Here we search 10 crystals of space group R3m that contain sulfur for one with a minimum optical phonon frequency of 104.1 cm⁻¹, with a tolerance of 2.0 cm⁻¹. Each step is a PBE+D3(BJ) calculation in VASP 6.6.1 for a single candidate.

The table below lists the mean nearest-neighbour distance of each candidate, taken from earlier calculations.

```
candidate    mean nearest-neighbour distance (Å)
BiAsTe2S                                   2.871
Bi2Sb2Se3S3                                2.784
InSbS3                                     2.635
ScSbTe2S                                   2.811
ReTeS                                      2.500
HfSeS                                      2.598
SiPbCS                                     2.031
ZrSeS                                      2.613
Sb2Te2S                                    2.899
WSeS                                       2.452
```

For crystals of space group R3m that contain sulfur, earlier results suggest that a larger mean nearest-neighbour distance usually goes with a lower minimum optical phonon frequency. This helps us decide which candidate to try.

Starting with InSbS3, we get a minimum optical phonon frequency of 51.4 cm⁻¹.

Since the value falls short, we look for a smaller mean nearest-neighbour distance. WSeS has 2.452 Å, and its result is 201.3 cm⁻¹.

If the mean nearest-neighbour distance and the result were linked by a straight line, the target would sit at about 2.571 Å. We choose HfSeS, whose mean nearest-neighbour distance of 2.598 Å is closest, and get 95.8 cm⁻¹.

The result is below the target. Following the rule of thumb, we move to a smaller mean nearest-neighbour distance and choose ReTeS (2.500 Å), which gives 104.6 cm⁻¹.

This is within the tolerance of the target, so this crystal is the one we were looking for.